The question addressed here is at which biaxial strain in the (100) plane the density of ZrTi3Si4 (Pm) reaches 4.523 g/cm³, within 0.020 g/cm³, and it is answered by PBE calculations in the unnamed code. Calculations are available only at -2.4, -1.2, 0, +1.2 and +2.4 %, so the answer can be given only in terms of these settings.

At 0 %, the initial run produces 4.594 g/cm³. The present value is too high. Given that stretching a crystal usually lowers its density, the appropriate step is towards +2.4 %, and the run at that setting returned 4.436 g/cm³. A straight line through the last two runs reaches the target at about +1.1 %. The nearest available setting is +1.2 %, which gives 4.514 g/cm³. The result is thus within the tolerance, which concludes the search after three runs.